We next determine the share of Se replaced by S that gives Sb2TeSe2 (R3m) a mean nearest-neighbour distance of 2.915 Å, within 0.004 Å, through a series of LDA calculations in SIESTA. Runs are available at 0, 25, 50, 75 and 100 % and at no other settings.

Our first calculation was done at 100 %. It yields 2.829 Å.
Because the first run was already at a limit of the range and came out too low, the remaining choices all fall on one side. 75 % was next in line and produced 2.830 Å.
Since the previous step had not gone far enough, we moved further in the same direction, to 50 %, which gives 2.852 Å.
The last step went the right way but not far enough, so we continued to 25 %. This gives 2.894 Å.
We are closer now but not there yet, so we went on to 0 % and found 2.916 Å.
With 2.916 Å at 0 %, the target of 2.915 Å is met. The search took five runs.
For exactly 2.915 Å, interpolating between the runs gives a setting of about 1.1 %.

All of the runs described above are summarised in the following table, in chronological order.

```
share replaced (%)  mean nearest-neighbour distance (Å)
100                                               2.829
75                                                2.830
50                                                2.852
25                                                2.894
0                                                 2.916
```